PBE+D4 calculations in VASP are run on 10 crystals of space group R3m, one at a time, until one shows a band gap of 1.51 eV within 0.05 eV. The calculations start from structures that had already been relaxed with PBE. The following table gives the mean atomic mass, already known, for each candidate.

| candidate | mean atomic mass (u) |
|---|---|
| Li2Zn2AsP | 42 |
| GaIn4Bi5 | 157 |
| AlBSb2 | 70 |
| Al2Ga2InSb5 | 92 |
| LiAlS2 | 25 |
| Al5As3P2 | 42 |
| InCuSeS | 72 |
| In2TeC | 92 |
| AlBP2 | 25 |
| AlBAs2 | 47 |

The choice follows a trend from earlier results for crystals of space group R3m: where the mean atomic mass is higher, the band gap is mostly smaller. We begin with AlBAs2. Its band gap comes out as 0.46 eV. To raise the value, the next choice has a lower mean atomic mass: LiAlS2, with 25 u, giving 1.52 eV. That matches the target of 1.51 eV, and the search among the crystals stops here.